Using CP2K with LDA, candidates among 9 crystals with the half-Heusler structure are calculated one by one until one has a maximum zone-centre phonon frequency without LO shift of 91.3 cm⁻¹, within 5.0 cm⁻¹. Known bulk modulus values for the candidates, from earlier calculations:

| candidate | bulk modulus (GPa) |
|---|---|
| TiNiSi | 186.38 |
| TiCoAs | 193.81 |
| TiNiGe | 175.49 |
| InNiSb | 104.82 |
| CsKTe | 14.80 |
| TiCoBi | 147.92 |
| ZrCoAs | 177.55 |
| CsKS | 21.25 |
| MnCoS | 177.93 |

Choice of candidate uses a trend from earlier results: among crystals with the half-Heusler structure, those with a higher bulk modulus mostly have a higher maximum zone-centre phonon frequency without LO shift.

1. For MnCoS, taken first, the maximum zone-centre phonon frequency without LO shift is 298.0 cm⁻¹.
2. Since the value is too high, a crystal with a lower bulk modulus is chosen next. This is CsKTe, with 14.80 GPa, and it gives 90.5 cm⁻¹.

It meets the target of 91.3 cm⁻¹. This is the crystal sought.